### TaNO (C2/m): biaxial strain in the (001) plane required for a target volume per atom

Search over the biaxial strain in the (001) plane for TaNO (C2/m), target volume per atom 13.51 Å³, tolerance 0.03 Å³. Method PBEsol, program Quantum ESPRESSO. The calculations can be done at 0, +1, +2 and +3 % and at no other settings.

The first calculation, at 0 %, yields 13.31 Å³. Value too low at this point. Because stretching a crystal usually gives it more volume, the correction points toward +2 %. Run at +2 %: 13.70 Å³.

A straight line through the last two runs reaches the target at about +1.0 %. Nearest available setting +1 %: 13.50 Å³. That meets the target 13.51 Å³ within tolerance. Search stopped after three runs.